## A target density of states near the Fermi level among crystals of three elements

We calculate the density of states near the Fermi level of 11 crystals of three elements one by one with WC+SOC in FLEUR MaX-R8.1 until one reaches 0.403 states/eV per atom within 0.030 states/eV per atom. We use crystal structures that were relaxed beforehand with PBE. The mean atomic mass of each candidate is already known and appears in the following table.

| candidate | structure | mean atomic mass (u) |
|---|---|---|
| CuAuSn | I4/mmm | 126.41 |
| CoNi2Ge6 | I4/mmm | 68.01 |
| CoNi2Sn6 | I4/mmm | 98.73 |
| CoNi2Si6 | I4/mmm | 38.31 |
| TaWMo | P3m1 | 153.58 |
| NiCuSn | I4/mmm | 80.32 |
| TaVMo | P3m1 | 109.28 |
| Mg2ZnPd | Heusler | 55.10 |
| W2MoSi6 | C2/m | 70.24 |
| CuPdSn | I4/mmm | 96.23 |
| TaNbMo | P3m1 | 123.27 |

Among crystals of three elements, a higher mean atomic mass mostly goes with a higher density of states near the Fermi level, according to earlier results. The search uses this to pick the next candidate. The search starts at TaNbMo, whose density of states near the Fermi level is 0.955 states/eV per atom. The result is too high. A lower mean atomic mass points to CoNi2Ge6, with 68.01 u, and the calculation gives 0.411 states/eV per atom. The result matches the target within the tolerance, which identifies this crystal as the one sought.